The aim is a density of 10.259 g/cm³ for HfO2 (P2_1/c), within 0.040 g/cm³. The biaxial strain in the (100) plane required is searched for with PBE in GPAW 26.7.0. Calculations are available for -3, -1.5, 0, +1.5 and +3 % only.

At +3 %, the first run yields 9.486 g/cm³. So far the value is too low. 0 % is tried next, since stretching a crystal usually lowers its density. It gives 9.848 g/cm³.

Linear estimation from the last two results gives about -3.4 %. At -3 %, the nearest setting available, 10.247 g/cm³ is obtained. With this, the tolerance is satisfied. In total, three runs were made.